The question is which share of S replaced by Se gives Sc4S3O3 (R32) a lattice parameter c of 16.628 Å, with a tolerance of 0.040 Å. Runs with SevenNet-l3i5 in SevenNet 0.13.0 settle it. Our calculations admit no settings other than 0, 33.3, 66.7 and 100 %.

At 0 %, the starting point, the calculation yields 16.141 Å. With the first run at the outermost setting and its value too low, all remaining settings lie on a single side. The calculation therefore continues with 66.7 %, which yields 16.622 Å. The value falls within the tolerance, which concludes the search.